## Search over pressure for a wanted lattice parameter a of Zn2TeSe (P3m1)

The aim of this search is to find the pressure at which the lattice parameter a of Zn2TeSe (P3m1) reaches 3.97 Å, within 0.01 Å. Each setting is checked by a calculation with PBEsol in VASP 6.6.1. Calculations are limited to a fixed set of settings, namely 0, 2, 4, 6 and 8 GPa.

The first run, at 0 GPa, gives 4.14 Å. The value obtained so far is too high. Because pressure usually shortens the lattice parameters, the search moves to 4 GPa, which gives 4.05 Å. A linear estimate based on the last two runs gives about 7.6 GPa, and the run at the nearest available setting, 8 GPa, results in 3.98 Å. With this, the target of 3.97 Å is met within the tolerance, and no further runs are needed.